Which strain along [11-20] under uniaxial stress gives Ta2WB6 (R-3m) the required transverse strain

We search for the strain along [11-20] under uniaxial stress that brings the transverse strain of Ta2WB6 (R-3m) to -0.56 % within 0.06 %, using PBEsol in VASP 6.6.1. The available runs cover -2, -1, +1 and +2 % and no settings in between.

The search begins at +1 %, which gives -0.30 %.
The current result is too high, and a crystal that is stretched in one direction usually shrinks across it. The search therefore tries +2 % next and obtains -0.59 %.
That result meets the tolerance, and the search ends after two runs.